Target: a surface energy of 0.96 J/m², within 0.07 J/m². Candidates: 8 films with (100) faces. Method: r2SCAN in VASP, one candidate per run. Each candidate has a mean nearest-neighbour distance from earlier calculations. These are listed below.

| candidate | crystal structure | film | mean nearest-neighbour distance (Å) |
|---|---|---|---|
| CoNi2Si6(100) | I4/mmm | 3.8 Å | 2.279 |
| B3Sb2As(100) | Imm2 | 5.4 Å | 2.119 |
| SrSnP(100) | P4/nmm | 8.6 Å | 2.631 |
| HfTiN2(100) | C2/m | 4.6 Å | 2.028 |
| PtRu(100) | Pmn2_1 | 4.1 Å | 2.470 |
| HfSnO4(100) | Cmmm | 10.1 Å | 2.016 |
| GaSb(100) | I-4m2 | 13.6 Å | 2.796 |
| HfSi(100) | Pnma | 3.4 Å | 2.525 |

Earlier results for films with (100) faces show that those with a larger mean nearest-neighbour distance mostly have a lower surface energy. This guides the choice of candidates.

1. For GaSb(100), the first candidate, the surface energy is 0.42 J/m².
2. Below target, so the next candidate is SrSnP(100), with a smaller mean nearest-neighbour distance of 2.631 Å. It gives 0.75 J/m².
3. A straight line through the two latest results gives a mean nearest-neighbour distance of about 2.526 Å. HfSi(100) comes nearest with 2.525 Å, and its result is 2.56 J/m².

Total: three runs. Expected mean nearest-neighbour distance of the wanted crystal, from the data and the guiding rule: 2.525 Å to 2.631 Å. No untried candidate lies within these bounds, so the search closes here. The closest result was that of SrSnP(100), with 0.75 J/m².